The elastic constant C13 is to be calculated, candidate by candidate, for 10 crystals of space group P4/m until one matches 92.9 GPa within 5.0 GPa. All runs use MACE-MPA-0 in MACE 0.3.16.

The candidates and their mean nearest-neighbour distance, as obtained in earlier calculations, are:

```
candidate  mean nearest-neighbour distance (Å)
Li2BiSbO6                               2.0920
Fe5CuRh4                                2.5743
CaTaB4C4                                1.7217
Sr2ZrNbO6                               2.1846
ReWS6                                   2.2774
LaScB4C4                                1.7582
Sr2ZrHfO6                               2.2027
Al5CoNi4                                2.4832
Co4Ni5Pd                                2.4477
Li2TaAsO6                               1.9766
```

Earlier results for crystals of space group P4/m show that a larger mean nearest-neighbour distance mostly goes with a higher elastic constant C13, which guides the choice of candidates.

For Co4Ni5Pd, the first candidate, the elastic constant C13 comes out as 165.2 GPa.

The result exceeds the target. We turn to Li2BiSbO6, whose mean nearest-neighbour distance is smaller at 2.0920 Å, and obtain 48.6 GPa.

From a straight line through the latest two points, the target corresponds to a mean nearest-neighbour distance of about 2.2271 Å. We calculate Sr2ZrHfO6 (2.2027 Å), the closest match, and obtain 93.0 GPa.

The search concludes with this crystal, which matches the target.